This search examines 13 films with (100) faces that contain oxygen for an electron affinity of 5.286 eV, with a tolerance of 0.100 eV. Each candidate is calculated individually with HSEsol, using the unnamed code. All structures were first relaxed using PBEsol, and the present calculations were performed on these relaxed structures.

The band gap of each candidate is known from earlier calculations and is listed below.

```
candidate             crystal structure                     film  band gap (eV)
Sr2Fe2Se2OF2(100)                I4/mmm                    4.0 Å           1.77
Hf2Ti2SeO7(100)                       –  12 Å, Se at the surface           2.26
BaScIO2(100)                       Cmcm                    9.1 Å           1.49
SiGeN2O(100)                       P2_1                   14.4 Å           4.48
Ba6Sn3Pb3Se4O14(100)                  –   9 Å, Se at the surface           0.63
MgZn3O4(100)                          –  11 Å, Mg at the surface           2.97
Ba6Sn3Pb3S4O14(100)                   –    9 Å, S at the surface           1.00
HgSO4(100)                       Pmn2_1                    6.6 Å           3.40
TiO2(100)                        P2_1/c                    4.7 Å           3.87
Ba2SnPbO6(100)                        –    9 Å, O at the surface           1.70
HfTiO4(100)                           –   12 Å, O at the surface           5.20
ZnO(100)                              –  11 Å, Zn at the surface           2.58
Zn3CdO4(100)                          –  11 Å, Cd at the surface           2.12
```

For films with (100) faces that contain oxygen, earlier results indicate that the electron affinity is mostly smaller where the band gap is larger. This trend is used to choose the next candidate.

The first calculation, for Zn3CdO4(100), gives 4.434 eV. As the result falls short of the target, the next candidate should have a smaller band gap. Ba6Sn3Pb3S4O14(100), at 1.00 eV, is chosen and yields 6.283 eV. A straight line through the last two results puts the target at a band gap of about 1.60 eV. Of the remaining candidates, Ba2SnPbO6(100) comes closest, at 1.70 eV, and gives 5.252 eV. This crystal therefore meets the target of 5.286 eV, and the search concludes after three runs.